The aim was to identify which of 15 crystals that contain selenium had a minimum direct gap of 0.77 eV within 0.04 eV. Candidates were calculated one after the other with r2SCAN+rVV10 in the unnamed plane-wave code. Earlier calculations had provided the mean nearest-neighbour distance for every candidate, as summarised in the following table.

\begin{tabular}{lrr}
\hline
candidate & structure & mean nearest-neighbour distance (Å) \\
\hline
HgPbSe2 & P3m1 & 2.72 \\
Ga2Cu2Se3S & C2 & 2.33 \\
Al4Se3S & P3m1 & 2.41 \\
Bi2TeSe2 & R-3m & 2.94 \\
Pb2SeS & R-3m & 3.00 \\
Ge2Sn2Se3S & Pm & 2.58 \\
GeBi2Se4 & R3m & 2.81 \\
Sc2GeTe3Se & Imm2 & 2.76 \\
In2SeS & Cm & 2.55 \\
WSe2 & P6\_3/mmc & 2.53 \\
Sb2TeSe2 & R-3m & 2.88 \\
Sn3TeSe5 & R3 & 2.73 \\
WMo3SeS7 & P3m1 & 2.42 \\
WMo3Te7Se & P3m1 & 2.69 \\
GaIn3Se3S & Pm & 2.52 \\
\hline
\end{tabular}

Earlier results for crystals that contain selenium showed that those with a larger mean nearest-neighbour distance mostly had a smaller minimum direct gap. This trend guided the choice of candidates. For Sc2GeTe3Se, calculated first, the minimum direct gap came out as 0.63 eV. To raise the result, we selected HgPbSe2, whose mean nearest-neighbour distance of 2.72 Å was smaller, and obtained 0.86 eV. Since the value exceeded the target, the next candidate was chosen with a larger mean nearest-neighbour distance. The calculation for Sn3TeSe5 (2.73 Å) yielded 0.78 eV. This value fell within the tolerance, so the crystal was accepted and the search was concluded.